### Determination of the pressure required for a given density of HgS (P3_221)

The target is a density of 7.902 g/cm³ for HgS (P3_221), with a tolerance of 0.040 g/cm³. The pressure is varied between runs, each calculated with optPBE-vdW in VASP. At settings other than 0, 0.5, 1, 1.5 and 2 GPa, no runs could be done.

The first run, at 0 GPa, gives 7.315 g/cm³. The current result is too low, and pressure raises the density. This fixes the side on which the next setting is chosen. At 0.5 GPa the calculation gives 7.533 g/cm³. Drawing a straight line through the two most recent results gives an estimate of about 1.35 GPa. At the nearest available setting, 1.5 GPa, the value is 7.879 g/cm³. This result is close enough to the target of 7.902 g/cm³, so the search stops here, after three runs in total.